In this example we wanted to know at which pressure the lattice parameter a of TaB2 (P6/mmm) reached 3.0826 Å, within 0.0009 Å. We answered this with PBE calculations in VASP. We restricted ourselves to 0, 2, 4 and 6 GPa, because no calculations could be carried out at any other setting.

We started at 0 GPa and got 3.0998 Å. We were too high at this stage. Since pressure usually shortens the lattice parameters, we moved to 2 GPa, on the side that should correct this. That run gave 3.0938 Å. Using a linear estimate from the last two runs, we expected the target at about 5.7 GPa. The run at 6 GPa, the nearest available setting, gave 3.0823 Å. That result fell within the tolerance of the target, and we ended the search after three runs.